The Young's modulus of crystals of three elements: locating a match

We search among 12 crystals of three elements for one with a Young's modulus of 168.4 GPa within 4.0 GPa, computing one candidate after the other with revPBE+D3(BJ) in SIESTA. Earlier calculations supply the mean nearest-neighbour distance for all candidates. We list them in the table below.

| candidate | mean nearest-neighbour distance (Å) |
|---|---|
| ZnGeN2 (P3m1) | 1.891 |
| ZnSnN2 (P3m1) | 2.052 |
| Zn3Se2S (I-4m2) | 2.410 |
| In4As3P (P-43m) | 2.601 |
| Rb2ICl (P4/mmm) | 3.575 |
| ZnAl2S4 (spinel) | 2.346 |
| Mg3Se2S (I-4m2) | 2.512 |
| In2SeS (P-3m1) | 2.616 |
| Ga2SeS (P-3m1) | 2.425 |
| In4SbP3 (P-43m) | 2.603 |
| MgSnN2 (R3m) | 2.059 |
| Al2CdS4 (spinel) | 2.427 |

Earlier results on crystals of three elements guide the search. In that group, crystals whose mean nearest-neighbour distance is larger mostly have a lower Young's modulus.

1. Zn3Se2S comes first. Its Young's modulus is 68.6 GPa.
2. Since the value is too low, we choose ZnGeN2, with a smaller mean nearest-neighbour distance of 1.891 Å, and obtain 165.8 GPa.

The result satisfies the target 168.4 GPa, so the search ends here. It takes two runs.